The share of Ge replaced by Si at which the Young's modulus of Ge3N4 (I-43d) reaches 350 GPa, within 9 GPa, was sought by calculations at the PET-OMat-S+D3(BJ) level with UPET. Only the settings 0, 16.7, 50, 83.3 and 100 % can be used for the runs.

The search was started at 100 %. The result was 404 GPa. A value above the target was obtained in the first run, which used a setting at one end of the range. The search is therefore continued on the one remaining side, with 50 %. The result is 320 GPa.

A straight line through the last two runs reaches the target at about 68 %. The nearest available setting, 83.3 %, was used next and gave 367 GPa. The search is ended without a suitable setting. For the neighbouring settings 50 % and 83.3 %, results on either side of 350 GPa were obtained, and neither lies within the tolerance. The nearest result, 367 GPa, was given by 83.3 %. Linear interpolation between the two places the target at about 71 %.